Question: at which biaxial strain in the (0001) plane does the mean nearest-neighbour distance of Si3C (P3m1) reach 2.0540 Å, within 0.0010 Å? Calculations with r2SCAN in VASP 6.6.1 are used to find out. We can set up runs at 0, +0.8, +1.6 and +2.4 % and at no other setting.

Beginning with +0.8 %, the value comes out at 2.0468 Å. So far the value is too low. Known from physics: stretching a crystal usually moves its atoms apart. Next run uses +2.4 % and gives 2.0600 Å. The last two runs, joined by a straight line, put the target near +1.67 %. Next is +1.6 %, the nearest available, with 2.0534 Å. This meets the target of 2.0540 Å. Search ends.